For Si14GeSn (P-42m), which strain along [001] under uniaxial stress brings the mean nearest-neighbour distance to 2.3818 Å, within 0.0010 Å? Each trial is a PET-OMAD-S calculation in UPET. The available settings are 0, +1.5, +3 and +4.5 %. There are no runs at any other setting.

The first run is at +1.5 % and gives 2.3787 Å. Current value: too low. The physics says that stretching a crystal usually moves its atoms apart, so the next setting is +4.5 %, and it yields 2.3904 Å. Between +1.5 % and +4.5 % the result crosses the target. So +3 % next, giving 2.3842 Å. No available setting hits 2.3818 Å within the tolerance. The two neighbours +1.5 % and +3 % bracket it, and of these +3 % is closer, at 2.3842 Å. Linear interpolation between them puts the target at about +2.3 %.